**Finding the biaxial strain in the (010) plane that gives Ti2VWO8 (C2/m) a target density**

The goal is a density of 5.708 g/cm³, within 0.005 g/cm³, for Ti2VWO8 (C2/m), and the setting we vary is the biaxial strain in the (010) plane. All runs use PET-OMat-S in UPET 0.3.1. Only the settings -0.5, 0, +0.5 and +1 % are available for runs, so the search is limited to these.

At +0.5 %, the first calculation yields 5.677 g/cm³. Our current value is too low. Physics points the way here: stretching a crystal usually lowers its density. Following that, we moved to −0.5 % and obtained 5.743 g/cm³. A straight line through the last two runs reaches the target at about +0.03 %. The nearest available setting is 0 %, and it gives 5.711 g/cm³. This meets the tolerance, and the search is finished.